### A search among crystals of space group P6_3mc for a given mean nearest-neighbour distance: progress report

Using PET-OMat-S+D3(BJ) in UPET 0.3.1, we calculate the mean nearest-neighbour distance of 9 crystals of space group P6_3mc one at a time until we find one at 2.0231 Å, within 0.0200 Å.

The candidates and their known mean atomic mass are listed in the table.

```
candidate  mean atomic mass (u)
WSe2                        114
Ga3As2P                      65
AlGa2N3                      35
Zn2SeS                       60
GaInTe2                     110
In3As2P                      88
Al3As2P                      44
Ga4SbAs3                     78
GeSeS                        61
```

A useful guide comes from earlier results for crystals of space group P6_3mc: where the mean atomic mass is higher, the mean nearest-neighbour distance is mostly larger as well.

Our first calculation was for Ga4SbAs3. Its mean nearest-neighbour distance is 2.4870 Å. Too high. We therefore moved to a lower mean atomic mass and took AlGa2N3, with 35 u. It yields 1.9203 Å. The last two results define a straight line that reaches the target at a mean atomic mass of about 43 u. Among those left, Al3As2P is closest (44 u), and its result is 2.4067 Å. After three runs, we stop here without a suitable crystal. To meet the target of 2.0231 Å, the mean atomic mass should lie between 35 u and 44 u, as both our results and the search rule indicate. No remaining candidate has mean atomic mass in that interval. The closest we came was AlGa2N3, with 1.9203 Å.